The question is which of 13 crystals that contain lanthanum has a mean nearest-neighbour distance of 2.1708 Å, within 0.0400 Å. We calculate the mean nearest-neighbour distance for one candidate at a time, with r2SCAN in VASP 6.6.1. We already know the mean atomic mass of all candidates, as listed here.

```
candidate,mean atomic mass (u)
BaLaCuBO5 (P4bm),47.8
LaO (zinc blende),77.5
LaGa2Ni (Cmmm),84.3
La2Y2N3F3 (Pm),55.5
LaBr3 (P6_3/m),94.7
LaY3N4 (Pm-3m),57.7
LiLaZrHfO6 (I-4),51.2
La2InRh2 (P4/mbm),119.7
LaGe2BiO6 (R-3m),58.9
LaRu3B2 (P6/mmm),77.3
LaRh3B (Pm-3m),91.7
La3ScO6 (Amm2),55.8
NaLaHf2O6 (Imm2),61.5
```

For crystals that contain lanthanum, earlier results indicate that the mean nearest-neighbour distance is mostly larger when the mean atomic mass is higher. The next candidate is chosen with this in mind.

The first candidate is LaY3N4. Its mean nearest-neighbour distance comes out as 2.5063 Å.

We are above the target and go to a lower mean atomic mass: the calculation for BaLaCuBO5, with a mean atomic mass of 47.8 u, yields 1.8592 Å.

Linear estimate from the last two points: a mean atomic mass of about 52.6 u. The closest remaining candidate is LiLaZrHfO6, at 51.2 u, and it yields 2.1519 Å.

The search is complete: this is the crystal we were after, found after three runs.